You wanted to know which of the 8 point defects in crystals that contain gallium has a maximum gap near the Fermi level of 0.81 eV, within 0.10 eV. Since the maximum gap near the Fermi level has to be calculated for one candidate at a time, I ran them one after another with LAK in VASP. The following table gives the distance to the site's neighbours of all the candidates, as found in earlier calculations.

```
candidate   crystal structure                      defect  mean distance to neighbours (Å)
Al3GaSb2P2              P-4m2   C-doped, cell of 32 atoms                           2.0537
Ga2InN3                    R3  Cd-doped, cell of 24 atoms                           2.2279
Al5GaN6                    Cm                     16.7% C                           1.9997
Sc2Al3GaN6               Amm2   O-doped, cell of 24 atoms                           2.2190
Al2GaN3                P6_3mc  Ge-doped, cell of 48 atoms                           1.9806
Al3Ga3AsP5               Pmm2  Sn-doped, cell of 24 atoms                           2.6310
GaAl3N4                  P3m1  Ge-doped, cell of 32 atoms                           2.0323
GaN                  wurtzite   O-doped, cell of 36 atoms                           2.0511
```

The choice was guided by earlier results for point defects in crystals that contain gallium, where those with a larger distance to the site's neighbours mostly have a smaller maximum gap near the Fermi level. For C-doped Al3GaSb2P2, the first one I calculated, the result was 0.93 eV. To bring the value down, the next candidate needed a larger distance to the site's neighbours, so I took O-doped Sc2Al3GaN6 (2.2190 Å), which gave 2.55 eV. O-doped Sc2Al3GaN6 did not behave as the rule of thumb suggested and moved the result away from the target. Evidently the distance to the site's neighbours is not the whole story, and I kept going. Being too high, the result pointed to a crystal with a larger distance to the site's neighbours. That was Sn-doped Al3Ga3AsP5, at 2.6310 Å, with a result of 0.76 eV. That makes this crystal the one being looked for, and the search stops here.